The aim is to find the strain along [001] under uniaxial stress at which the Sommerfeld coefficient of VO2 (Pnma) reaches 9.061 mJ/(K²·mol of atoms), within 0.010 mJ/(K²·mol of atoms). This is determined by calculations with PBEsol+DMFT in w2dynamics 1.1.5 on the bands of Quantum ESPRESSO 7.5. The structures used here had been relaxed previously with a separate method, r2SCAN. The calculations assume a paramagnet at 600 K. The setting can take only the values -2, -1, 0, +1 and +2 %, and no others are available for calculation.

Starting at 0 %, the calculation gives 9.161 mJ/(K²·mol of atoms). The value lies above the target. To establish the direction, a second run is made at -2 %, with the result 9.057 mJ/(K²·mol of atoms).

This result lies within the tolerance, and the search ended. By interpolation between the calculated points, the setting for exactly 9.061 mJ/(K²·mol of atoms) is about -1.92 %.